The aim is a maximum zone-centre phonon frequency without LO shift of 372 cm⁻¹ for AlInAsP (R3m), with a tolerance of 2 cm⁻¹. The required biaxial strain in the (0001) plane is located by a series of PET-OMAD-S+D3(BJ) calculations in UPET. The settings considered here are restricted to -2, -1, 0, +1 and +2 %.

An initial run is made at 0 % and results in 395 cm⁻¹.

This value is too high, and a single run does not show in which direction to proceed, so a second run is made at -2 %. It gives 417 cm⁻¹.

A linear estimate from the last two runs places the target near +2.1 %. The closest setting available is +2 %, and it yields 371 cm⁻¹.

This lies within the tolerance, and the search was concluded after three runs.